Which of 8 crystals that contain molybdenum has a formation energy of -0.7279 eV/atom, within 0.0200 eV/atom? We calculate the formation energy for one candidate at a time with PBE+D3(BJ) in VASP.

The mean nearest-neighbour distance of every candidate is already known from earlier calculations. The table below collects these values.

```
candidate,structure,mean nearest-neighbour distance (Å)
TaMoTe2S2,P3m1,2.5456
Mo2SeS3,Cm,2.4185
ReW2MoS8,Pmm2,2.3963
WMo2Se3S3,Cm,2.4415
VWMo2TeO7,Cm,2.0635
WMoTe4,P2_1/m,2.7380
Re2Mo2SeS7,P3m1,2.4076
Mo2N,R-3m,2.1348
```

Looking at earlier results for crystals that contain molybdenum, a larger mean nearest-neighbour distance usually comes with a higher formation energy. The search makes use of this.

1. The first candidate is Mo2SeS3, with a formation energy of -0.9240 eV/atom.
2. The value falls short, so we move to TaMoTe2S2, with a larger mean nearest-neighbour distance of 2.5456 Å, and obtain -0.6437 eV/atom.
3. The last two results, joined by a straight line, suggest a mean nearest-neighbour distance of about 2.5074 Å. The closest remaining match is WMo2Se3S3, with 2.4415 Å, giving -0.8150 eV/atom.

Where does this leave the search? Judging by the results and the rule used to choose candidates, the wanted mean nearest-neighbour distance lies between 2.4415 Å and 2.5456 Å. None of the remaining candidates sits in that window, so the search ends after three runs. The best we found was -0.6437 eV/atom for TaMoTe2S2.